At which shear strain ε_xy does the energy above the undeformed crystal of ZnS (zinc blende) come to 2.6 meV/atom, within 0.2 meV/atom? Calculations with r2SCAN in the unnamed code answer this. At present, the runs are limited to +0.29, +0.57, +0.86, +1.14, +1.43, +1.71 and +2 %.

A first calculation at +0.57 % yields 0.4 meV/atom. It is known that the energy rises as the crystal is deformed further. With the current value too low, the next setting is +1.14 %, and it gives 1.6 meV/atom. That step moved in the right direction without reaching the target. A run at +1.43 %, further on, gives 2.5 meV/atom. Since this lies within the tolerance of the target, no further runs are needed.